Screening crystals that contain germanium by minimum direct gap

The question was which of 14 crystals that contain germanium has a minimum direct gap of 3.83 eV, within 0.10 eV. The minimum direct gap had to be calculated with PBEsol in the unnamed plane-wave code for one candidate at a time. From earlier calculations, the mean nearest-neighbour distance of every candidate is already known. The values are as follows.

```
candidate           mean nearest-neighbour distance (Å)
Ge3C5 (P-43m)                                      1.77
Li4Cd2SiGeO8 (Pm)                                  1.82
SiGe3 (P-4m2)                                      2.42
GeSnTeSe (R3m)                                     2.85
SiGe4SnN8 (R3m)                                    1.90
ZrTiGe2O8 (Immm)                                   1.93
ZrGeO3 (P4mm)                                      2.05
Zr3Ge3N8 (R-3m)                                    2.04
Cs4HfGeCl12 (R-3m)                                 2.65
SiGeSnN4 (P2_1/m)                                  1.81
SiGe4 (R-3m)                                       2.42
Ge2CO6 (C2)                                        1.55
GeTe (rock salt)                                   2.95
GeO2 (P3_121)                                      1.75
```

The search was guided by a trend seen in earlier results for crystals that contain germanium, namely that a larger mean nearest-neighbour distance mostly comes with a smaller minimum direct gap.

Starting with SiGe3, I obtained a minimum direct gap of 0.56 eV. To bring the value up, the next crystal needed a smaller mean nearest-neighbour distance. I took Ge2CO6, with 1.55 Å, and the result was 3.77 eV. This is the crystal sought. The search took two runs in total.